We look for the pressure at which InAgO2 (R-3m) has a lattice parameter c of 18.76 Å. A deviation of up to 0.01 Å is accepted. Each run is a PBEsol calculation with Quantum ESPRESSO. Only the settings 0, 4, 8 and 16 GPa are available for runs.

Starting point: 0 GPa. This gives 18.83 Å.

So far the result is too high. From physics, pressure usually shortens the lattice parameters. The next setting is chosen on the side this points to. 4 GPa gives 18.76 Å.

This matches 18.76 Å within the tolerance. No further runs are needed.